AlMoB (Cmcm): volume per atom against pressure

Which pressure gives AlMoB (Cmcm) a volume per atom of 10.84 Å³, to within 0.03 Å³? Calculations with PBEsol in GPAW are used to find out. Consider only 0, 5, 10 and 15 GPa, since runs at any other setting are not possible here.

We begin at 0 GPa and obtain 11.48 Å³. The current result is too high. It is known that pressure lowers the volume per atom. The search therefore moves to 10 GPa, which gives 11.02 Å³. Drawing a straight line through the last two results puts the target near 13.9 GPa. The closest setting available is 15 GPa. It gives 10.82 Å³. This meets the target of 10.84 Å³ within the tolerance. The search ends after three runs.